Using PET-OMAD-S+D3(BJ) in UPET 0.3.1, we calculate the bulk modulus of 11 crystals that contain molybdenum one by one until one reaches 81.92 GPa within 0.60 GPa. The following table collects the formation energy of the candidates, taken from earlier calculations.

```
candidate,formation energy (eV/atom)
MoTeSe (Pm),-0.46
WMoTeSe3 (Pmn2_1),-0.51
MoTeSe (Pmma),-0.47
WMo3S8 (Imm2),-1.08
WMoTe2S2 (P-6m2),-0.51
W2Mo2TeS7 (P3m1),-0.93
WMo3S8 (Pmm2),-1.08
W2Mo2Te5SeS2 (Pm),-0.40
WMoTe2S2 (Cm),-0.57
W2MoTeS5 (Cm),-0.87
Mo2TeSe2S (R3m),-0.65
```

Earlier work on crystals that contain molybdenum shows the bulk modulus mostly falling as the formation energy rises, so candidates with a higher formation energy are expected to have a lower bulk modulus.

1. The search starts with Mo2TeSe2S and yields 71.32 GPa.
2. The value falls short, so we move to WMo3S8 (Pmm2), with a lower formation energy of -1.08 eV/atom. It returns 81.52 GPa.

That matches the target of 81.92 GPa, and the search stops after two runs.